Goal: an elastic constant C33 of 353.70 GPa for Al4C3 (R-3m), within 2.00 GPa, by choosing the strain along [0001] under uniaxial stress. Method: PBEsol, run in Quantum ESPRESSO 7.5. Runs are available only at 0, +0.8, +1.6 and +2.4 %.

At 0 %, the first run yields 370.01 GPa.

The first run used an extreme setting. Its value is too high. Only settings on one side remain. The next run uses +0.8 %. It gives 354.53 GPa. This falls within the tolerance. No further runs are needed.